## Net spin moment per atom of NbFe2 (P6_3/mmc) as a function of biaxial strain in the (0001) plane

The biaxial strain in the (0001) plane giving NbFe2 (P6_3/mmc) a net spin moment per atom of 0.637 μB (within 0.010 μB) is sought. Each run uses PBE in VASP. Runs are available only at -1, 0, +1 and +2 %.

Run 1, at 0 %: 0.729 μB. To see which way to go from a value that is too high, run at -1 %. It gives 0.643 μB. This is within the tolerance around the target of 0.637 μB, so the search ends here after two runs.